## HfSiC2 (P6_3mc): finding the pressure that gives a chosen band gap

At what pressure does the band gap of HfSiC2 (P6_3mc) reach 0.940 eV, within 0.005 eV? Calculations with LDA in Quantum ESPRESSO answer this question. The crystal structures had been relaxed beforehand with a different method, PBEsol. The settings open to calculation are 0, 2.5, 5, 7.5 and 10 GPa.

At 2.5 GPa, the calculation yields 0.989 eV. This is too high. One run does not show which way to go, so a second run follows at 0 GPa. It gives 1.014 eV. By a linear estimate, the target lies at about 7.4 GPa. The closest setting we can use is 7.5 GPa, which gives 0.940 eV. This meets the target of 0.940 eV within the tolerance. The search stops after three runs.